### Finding a target volume per atom among crystals that contain antimony

Among 16 crystals that contain antimony, one with a volume per atom of 22.881 Å³ (tolerance 0.500 Å³) is wanted. Candidates are calculated singly with LDA in CP2K 2026.2.

For all candidates, the mean atomic mass is known in advance:

```
candidate    structure  mean atomic mass (u)
GaInSb2           C222                 107.0
Al3GaSb4         I-42m                  79.7
Al5Sb3As2         Imm2                  65.0
Sn2BiSb3Te8         Pm                 130.9
Ga7SbAs5P          R3m                  72.5
AlInSbP            R3m                  73.6
CuSbPCl           P3m1                  62.9
Al3Sb2N           Imm2                  56.4
AlGa3Sb4         P-4m2                  90.4
AlGa3Sb4          Amm2                  90.4
Ga4GeSb2Te       I-42m                  90.3
GaIn4Sb5          Imm2                 113.8
Al3Ga2Sb2P3        R3m                  55.7
InSb              Pmmn                 118.3
Bi5SbTe6          P3m1                 161.0
KCdSb           P6_3mc                  91.1
```

Among crystals that contain antimony, a higher mean atomic mass has mostly gone with a larger volume per atom in earlier results. The search uses this to pick candidates. Starting with InSb, we obtain a volume per atom of 26.488 Å³. Since the value is too high, we choose AlGa3Sb4 (P-4m2), whose mean atomic mass is lower at 90.4 u. The result is 27.928 Å³. Contrary to the rule of thumb, AlGa3Sb4 (P-4m2) moved the result away from the target. The mean atomic mass alone does not decide. Since the value is too high, we choose Al3Ga2Sb2P3, whose mean atomic mass is lower at 55.7 u. The result is 23.010 Å³. With this result, the sought crystal is found and the search is complete.